Sought: a crystal among 13 films with (110) faces with an electron affinity of 0.91 eV, to within 0.10 eV. Calculations use PBE+D3 in CP2K, one candidate after another. Before these calculations, all structures had been relaxed with PBE. Earlier calculations supply the band gap for all candidates, which are listed here.

```
candidate       crystal structure    film  band gap (eV)
Cs2LiCl3(110)                Cmcm   8.4 Å           4.31
InCuSe2(110)                I-42d   4.2 Å           1.19
GeSnO4(110)                I4_1md   7.0 Å           1.55
BaSe(110)               rock salt   9.4 Å           1.94
MgTe(110)             zinc blende  20.7 Å           2.09
AlAs(110)             zinc blende  14.2 Å           0.88
LiCuO(110)                 I4/mmm  12.0 Å           1.52
NaLaO2(110)              I4_1/amd  10.2 Å           1.83
Si2GeC(110)                Pmc2_1  15.1 Å           0.65
Cs2GaAgF6(110)              Fm-3m   9.5 Å           2.66
AlN(110)              zinc blende  15.6 Å           2.82
Sb4Te3Se3(110)               C2/m   7.0 Å           0.85
AgPS3(110)                   C2/m  22.6 Å           1.38
```

Earlier results for films with (110) faces show that those with a larger band gap mostly have a smaller electron affinity, and this guides the choice.

1. Calculated first, BaSe(110) gives an electron affinity of 2.03 eV.
2. That lies above the target. Choosing a larger band gap leads to Cs2GaAgF6(110), at 2.66 eV, which gives 3.72 eV.
3. The result for Cs2GaAgF6(110) moved away from the target, against the rule of thumb, so band gap is not all that counts. The search goes on. Since the value is too high, Cs2LiCl3(110) follows, with its larger band gap of 4.31 eV. The result is 0.91 eV.

This crystal meets the target within the tolerance, which ends the search.